# Controlling the in-plane stress of TiSnPb2O6 (Amm2) through the biaxial strain in the (001) plane

Which biaxial strain in the (001) plane brings the in-plane stress of TiSnPb2O6 (Amm2) to -1.8 GPa, within 0.2 GPa, was established by successive WC calculations with SIESTA. Calculations are available only at -1, -0.5, +0.5 and +1 %, so the search is confined to these settings.

At +1 %, the initial run yields 2.2 GPa. It is known that more stretching needs more tensile stress. As the result so far was too high, the search continued with +0.5 %, yielding 1.1 GPa.

From the last two runs, a linear estimate puts the target at roughly -0.82 %. The closest setting that can be used is -1 %, where the value is -1.7 GPa. That result falls within the tolerance, which brought the search to an end.

The runs described above are listed in the following table in the order in which they were carried out.

| strain (%) | in-plane stress (GPa) |
|---|---|
| 1 | 2.2 |
| 0.5 | 1.1 |
| -1 | -1.7 |